The minimum direct gap of Li2TiZnH8 (P-1) is to be brought to 1.259 eV, within 0.003 eV, by a suitable choice of strain along [001] under uniaxial stress. The calculations use PBE in SIESTA. Structural relaxation had been done earlier, with PBEsol. Runs are possible at -3, -1.5, 0, +1.5 and +3 %, and not at any setting in between.

The result of the first run, at 0 %, is 1.279 eV. The value is too high, but one run alone does not show the direction. A run at -3 % follows and gives 1.339 eV.

Drawing a straight line through the two latest points puts the target at roughly +1.0 %. At +1.5 %, the nearest available setting, the result is 1.257 eV. Since this falls within the tolerance, the search is complete after three runs.